Which biaxial strain in the (001) plane gives Zn2SeS (P-4m2) a density of 4.693 g/cm³, within 0.009 g/cm³? Each run is a Stillinger-Weber calculation in LAMMPS 22 Jul 2025. The available settings are -1, 0, +1 and +2 %, and no runs can be made at other values.

Run 1 at +2 % yields 4.591 g/cm³.

So far the result is too low. Because stretching a crystal usually lowers its density, the search moves to 0 %. The result there is 4.673 g/cm³.

Still short of the target. Going further, to −1 %, gives 4.716 g/cm³.

Neither −1 % nor 0 % gives a result within the tolerance, although the target of 4.693 g/cm³ lies between them and no setting lies between the two. The nearer result comes from 0 %: 4.673 g/cm³. Interpolating linearly gives roughly −0.5 % for the setting that would hit the target.